Here the task is to find, among 9 crystals of three elements, a crystal with a maximum zone-centre phonon frequency without LO shift of 265.4 cm⁻¹, within 5.0 cm⁻¹. The maximum zone-centre phonon frequency without LO shift is calculated in UPET 0.3.1 with PET-OMat-S, candidate by candidate.

The following table gives the known mean atomic mass of every candidate.

```
candidate  structure  mean atomic mass (u)
Ta3WMo3          R3m                 144.9
WSnS4           Imma                  71.8
TaNb5N6         Amm2                  60.8
MnGaCo2      Heusler                  60.6
Mn2PdIr       P4/mmm                 102.1
Ni2Cu3Ag3      P-6m2                  79.0
Al3SbAs2       I-4m2                  58.8
Fe4Ni3Pt      P4/mmm                  74.3
ZrTa2Si6        C222                  69.1
```

Since earlier results for crystals of three elements mostly pair a higher mean atomic mass with a lower maximum zone-centre phonon frequency without LO shift, the candidates are chosen accordingly.

The calculation for the first candidate, Al3SbAs2, yields 359.9 cm⁻¹. This is too high, so a crystal with a higher mean atomic mass comes next: Ni2Cu3Ag3, with a mean atomic mass of 79.0 u. It gives 266.2 cm⁻¹. It is thus the crystal that was looked for.